The search seeks, among 13 crystals of space group I-4, one with a band gap of 1.5 eV to within 0.1 eV, calculating each candidate in turn with HSE06 in VASP. Structures had previously been relaxed with PBEsol.

Known values of mean atomic mass for the candidates are as follows.

| candidate | mean atomic mass (u) |
|---|---|
| AlGaAg2Te4 | 102.86 |
| ZrSi5N8 | 24.55 |
| ZnCu2GeS4 | 49.17 |
| Si4GeC5 | 24.50 |
| ZnCu2GeTe4 | 96.94 |
| MgGa2Se4 | 68.52 |
| CaGaInTe4 | 105.00 |
| MgAg2SiS4 | 49.55 |
| NaAl2AgTe4 | 86.90 |
| ZnCu2GeSe4 | 72.62 |
| BaSrHfSnO6 | 61.81 |
| Cd2GeSnP4 | 67.51 |
| Mg2SiSnAs4 | 61.89 |

The choice is guided by earlier results for crystals of space group I-4, in which the band gap is mostly smaller where the mean atomic mass is higher.

The first calculation, of ZrSi5N8, yields 4.7 eV. The value is too high. NaAl2AgTe4 is calculated next, because its mean atomic mass of 86.90 u is higher. The result is 2.4 eV. Too high, so the search turns to a higher mean atomic mass, choosing AlGaAg2Te4 (102.86 u), which gives 1.5 eV. This crystal meets the criterion, and the search concludes after three runs.